## Which of the crystals that contain palladium reaches the wanted density

Target: a density of 6.3 g/cm³ ± 0.2 g/cm³, among 12 crystals that contain palladium. Each density is calculated individually with PBE in GPAW.

The mean atomic mass of each candidate is already known:

```
candidate,structure,mean atomic mass (u)
ZrPdP2,P4/nmm,65
Ni2Pd,CdI2 type,75
CoPdF4,Cmmm,40
LiCuPd,Imma,59
Fe4Co3Pd,Cmmm,63
ZrPd6Mo,Pmm2,103
LiMgHgPd,F-43m,85
MnFeCoPd,Amm2,69
PdPt,P4/mmm,151
ScTaPd2Sn2,R3m,113
SrZnPdSi2,I-4m2,63
MnFeNi9Pd,P4mm,62
```

Earlier results for crystals that contain palladium show that those with a higher mean atomic mass mostly have a higher density. This guides the choice of the next candidate. The first candidate is CoPdF4, with a density of 5.0 g/cm³. That is too low, so a crystal with a higher mean atomic mass comes next: LiCuPd, with a mean atomic mass of 59 u. It gives 6.3 g/cm³. This crystal meets the target of 6.3 g/cm³ within tolerance, so the search stops.